Finding the share of Ba replaced by Sr that gives BaTe (rock salt) a target longitudinal speed of sound

This search aims to find the share of Ba replaced by Sr at which BaTe (rock salt) attains a longitudinal speed of sound of 3.26 km/s, to within 0.02 km/s, using PBEsol calculations in VASP. Only the settings 0, 25, 50, 75 and 100 % were available for the calculations, and any answer must be drawn from them.

The search opens with a run at 50 %, which gives 3.42 km/s. This is too high, and a single run does not show which way to go, so a second run is made at 0 %. It gives 3.26 km/s. This meets the target of 3.26 km/s within the tolerance, and the search stops.